Adjusting the elastic constant C11 of HfO2 (P4_2/nmc) by pressure

The question for HfO2 (P4_2/nmc) is at which pressure its elastic constant C11 reaches 423 GPa, within 2 GPa. We answer it with r2SCAN calculations in VASP 6.6.1. We cannot choose the setting freely, because runs are possible only at 0, 2.5, 5 and 7.5 GPa.

Our first run is at 0 GPa. It gives 408 GPa. Since the first run, made at the end of the range, gave a value that was too low, every setting that could raise it lies on the same side. We take 2.5 GPa next and find 424 GPa.

This result is close enough to the target of 423 GPa, and the search stops after two runs. Interpolating between the calculated points gives about 2.34 GPa as the setting for exactly 423 GPa.